The goal is a shear modulus of 217.71 GPa for Ir (fcc), within 6.00 GPa. We vary the share of Ir replaced by Co and calculate with PET-OMat-S in UPET. Calculations are available only at 0, 25, 50, 75 and 100 %.

The first run, at 25 %, gives 167.92 GPa. Too low so far. With one run, the way is unclear. We test 0 %, which gives 214.32 GPa. The run at 0 % gives 214.32 GPa and meets the target.